The pressure is adjusted until the lattice parameter a of ThAu2 (P6/mmm) lies within 0.002 Å of 4.719 Å. Each run uses PBEsol as implemented in the unnamed plane-wave code. Each calculation must use one of the settings 0, 1.5, 3, 4.5 and 6 GPa. Settings outside this list are not available.

Starting at 0 GPa, the calculation returns 4.748 Å. It is known that pressure usually shortens the lattice parameters. With the current value too high, this fixes the side on which the next setting lies. The run at 3 GPa gave 4.728 Å. A linear estimate from the last two results points to about 4.3 GPa. The run at 4.5 GPa, the closest available setting, gives 4.719 Å. This result lies within the tolerance, so the search ends here.